**A target density among crystals that contain sulfur**

The task was to identify, among 10 crystals that contain sulfur, a crystal with a density of 2.76 g/cm³ ± 0.20 g/cm³. I calculated candidates one by one using MACE-MPA-0+D3(BJ) in MACE. The table below lists the mean atomic mass of each candidate, which was already known.

```
candidate  structure  mean atomic mass (u)
Rb2KNaS6          Cm                  42.5
Ga2SeS         P-6m2                  62.6
Zn4Se3S         Amm2                  66.3
Al2CS           P3m1                  24.5
MoS2        P6_3/mmc                  53.4
TiSn2S6         C2/m                  53.1
Hg5SeS4        I-4m2                 121.0
Cd2HgS3         Imm2                  86.9
WTeS          P6_3mc                 114.5
WMoS4           C2/m                  68.0
```

Earlier results for crystals that contain sulfur show that those with a higher mean atomic mass mostly have a higher density. I use this to guide the choice. Starting candidate: Cd2HgS3, result 5.64 g/cm³. The result is above the target. Next came Rb2KNaS6, with a lower mean atomic mass of 42.5 u, which gave 2.59 g/cm³. This crystal is the one I was looking for.